## Selecting from crystals of the NiAs type by Young's modulus

Which of 14 crystals of the NiAs type has a Young's modulus of 71.63 GPa, within 10.00 GPa? We calculate the Young's modulus one candidate at a time with PBEsol in GPAW 26.7.0.

We start from the formation energy of the candidates, which earlier calculations provide and the following table shows.

| candidate | formation energy (eV/atom) |
|---|---|
| TiSi | -0.411 |
| NiSe | -0.288 |
| HgTe | -0.023 |
| ZnS | -0.540 |
| HfC | -0.443 |
| NbP | -1.058 |
| NiAs | -0.323 |
| TaAs | -0.524 |
| CoSi | -0.436 |
| AuSn | -0.219 |
| ScN | -1.732 |
| GeTe | -0.039 |
| NiBi | -0.066 |
| NiSb | -0.321 |

Earlier results on crystals of the NiAs type guide the search. In that group, crystals whose formation energy is higher mostly have a lower Young's modulus. First we compute HfC and find a Young's modulus of 350.51 GPa. Too high, so we turn to a higher formation energy and pick HgTe (-0.023 eV/atom). The result is 35.97 GPa. Fitting a straight line to the last two results places the target at a formation energy of about -0.071 eV/atom. NiBi, at -0.066 eV/atom, is the closest of those left, and its result is 117.84 GPa. The result exceeds the target. Next comes GeTe, whose formation energy is higher at -0.039 eV/atom, and it yields 76.58 GPa. With this the target 71.63 GPa is reached, and this crystal is our answer. The search uses four runs.